LaGaO3 (R-3c): determination of the biaxial strain in the (0001) plane that yields a specified minimum direct gap

For LaGaO3 (R-3c), the biaxial strain in the (0001) plane was sought at which the minimum direct gap equals 3.02 eV to within 0.04 eV, using SIESTA 5.4.2 with WC. Of all conceivable settings, runs are possible only at 0, +1.2, +2.4 and +3.6 %.

At 0 %, the first calculation yielded 3.59 eV. A value that was too high was obtained with the first run, which used an extreme setting. Settings on one side only are left to be tried. +1.2 % was run next and yielded 3.32 eV. Joining the last two results by a straight line puts the target at roughly +2.5 %. At +2.4 %, the nearest available setting, the result was 3.05 eV. This lies within the tolerance, and the search was completed.